The aim was to find the share of P replaced by As at which the lattice parameter b of AlGa2In2P5 (Cm) reached 4.15 Å, within 0.01 Å. Calculations with SevenNet-l3i5 in SevenNet were used. Runs were possible only at 0, 40, 60, 80 and 100 %.

At 100 %, the first run gave 4.19 Å. The search opened at an extreme setting. The value there exceeded the target, so the next run moved inward to 80 %, which yielded 4.14 Å. This was within the tolerance, and the search for 4.15 Å ended after two runs.